My aim was a crystal with a change in volume per atom of 3.694 %, within 0.100 %, chosen from 13 zirconium-doped crystals. I calculated each candidate's change in volume per atom in turn with PBE in GPAW.

Before choosing, it helps to look at the distance to the site's neighbours of the candidates, which earlier calculations have already supplied. The table below gathers them.

```
candidate	crystal structure	defect	mean distance to neighbours (Å)
Hf2Cu	I4/mmm	Zr-doped, cell of 27 atoms	3.051
YSc2InN4	I-4m2	Zr-doped, cell of 32 atoms	2.268
La2O3	P-3m1	Zr-doped, cell of 30 atoms	2.281
HfTiSi4	F222	Zr-doped, cell of 36 atoms	2.766
HfTaNbC3	P3m1	Zr-doped, cell of 24 atoms	2.298
Ti2Pt2SiGe	R3m	Zr-doped, −0.8% biaxial strain in the (0001) plane, cell of 24 atoms	2.854
InHF2	P4/mmm	Zr-doped, cell of 32 atoms	1.984
BaSrTi2O6	P4mm	Zr-doped, cell of 30 atoms	2.087
Rb2NaYF6	Fm-3m	Zr-doped, cell of 40 atoms	2.103
CaBe2Ge2	P4/nmm	Zr-doped, cell of 40 atoms	3.081
Ti2Si3C5	P3m1	Zr-doped, cell of 30 atoms	2.133
ScFe2	cubic Laves	Zr-doped, cell of 24 atoms	2.929
TaB2	P6/mmm	Zr-doped, +0.75% biaxial strain in the (0001) plane, cell of 24 atoms	2.470
```

In earlier results for zirconium-doped crystals, a larger distance to the site's neighbours is mostly paired with a smaller change in volume per atom. I used that pattern to decide which candidate to try. I began with Zr-doped Hf2Cu and got 0.150 %. That is too low, so next comes a crystal with a smaller distance to the site's neighbours: Zr-doped Ti2Si3C5, with 2.133 Å. It gives 1.712 %. Since the value is too low, I chose Zr-doped InHF2, with a distance to the site's neighbours of 1.984 Å, which is smaller. The result is 3.738 %. That meets the target of 3.694 %, so this crystal is the one.